# Screening crystals that contain iron for a chosen volume per atom

In this section I try to find which of 14 crystals that contain iron has a volume per atom of 25.1 Å³ to within 0.3 Å³, calculating the volume per atom of one candidate after another with PBE+U in VASP 6.6.1. The mean atomic mass of every candidate is already known and is listed in the table below.

| candidate | structure | mean atomic mass (u) |
|---|---|---|
| ZnCrFeO4 | Imma | 34 |
| Sr2Zn5Fe2F18 | P-1 | 35 |
| TbFe2SnO6 | Amm2 | 49 |
| In4Fe2O9 | Pbam | 48 |
| Cr3Fe2CoO8 | Cm | 32 |
| RbZnFeF6 | Imma | 36 |
| Tl2Fe2Ge2O7 | Ama2 | 60 |
| Tl2Fe2F7 | Imma | 59 |
| Tl4FeF7 | F-43m | 84 |
| NaFePtO3 | Fddd | 54 |
| Mg2Cr3FeO8 | C2/m | 28 |
| Rb2HfFe3F12 | C2/m | 41 |
| GdTiFe11 | Imm2 | 63 |
| Ta2Zn2Fe2O9 | C2 | 50 |

Previous results for crystals that contain iron reveal a tendency for a higher mean atomic mass to accompany a larger volume per atom, and the candidates were chosen with this in mind.

1. The first candidate is Mg2Cr3FeO8, whose volume per atom comes out as 10.9 Å³.
2. This is too low, so the next candidate should have a higher mean atomic mass: Tl4FeF7, with a mean atomic mass of 84 u, which gives 25.0 Å³.

As this falls within the allowed deviation from 25.1 Å³, this crystal is the one that was sought, and the search stopped here.